The effective electron mass of 9 crystals that contain aluminium is not yet known. One with 0.206 mₑ, within 0.008 mₑ, is wanted. They are calculated one at a time with PBEsol+D3 in GPAW. Before these calculations, all crystal structures had been relaxed with PBEsol.

The table below gives the minimum direct gap of each candidate, taken from earlier calculations.

| candidate | minimum direct gap (eV) |
|---|---|
| Al2GaInN4 (P3m1) | 1.232 |
| Ga3AlN4 (Pm) | 2.482 |
| Al7InN8 (Cm) | 2.600 |
| Al7GaN8 (Cm) | 3.795 |
| Al2SbAs (R3m) | 0.427 |
| AlGaInAs3 (Imm2) | 0.476 |
| Al2InAsP2 (P3m1) | 1.606 |
| AlGaHgSe4 (I-4) | 1.352 |
| Al4As3P (Amm2) | 1.319 |

Among crystals that contain aluminium, those with a larger minimum direct gap mostly have a larger effective electron mass. Earlier results show this. The search uses it.

1. The first calculation, for Al2SbAs, gives 0.096 mₑ.
2. That is too low. The next candidate has a larger minimum direct gap. It is Al2InAsP2, at 1.606 eV, and it gives 0.339 mₑ.
3. A straight line through the last two results reaches the target at a minimum direct gap near 0.961 eV. The closest candidate still left is Al2GaInN4 (1.232 eV), which gives 0.199 mₑ.

This crystal matches the target. The search ends after three runs.